**Tuning the biaxial strain in the (001) plane to reach a chosen volume per atom in TiAl2Co2 (I4/mmm)**

Which biaxial strain in the (001) plane brings the volume per atom of TiAl2Co2 (I4/mmm) to 13.41 Å³? We accept anything within 0.01 Å³. To find out, we run PBE in VASP. The catch is that runs exist for -1, 0, +1 and +2 % and for nothing in between.

The first run is at +1 %. It gives 13.47 Å³. Right now we are too high. From physics, stretching a crystal usually gives it more volume. So the next run should use -1 %. That run gives 13.34 Å³.

Use the last two points for a linear estimate. That gives about +0.1 %. The available setting nearest to it is 0 %, with 13.41 Å³. This meets the target 13.41 Å³ within the tolerance. No more runs are needed.

Below is the full list of runs. Each row is one run, in the order it was made.

| strain (%) | volume per atom (Å³) |
|---|---|
| 1 | 13.47 |
| -1 | 13.34 |
| 0 | 13.41 |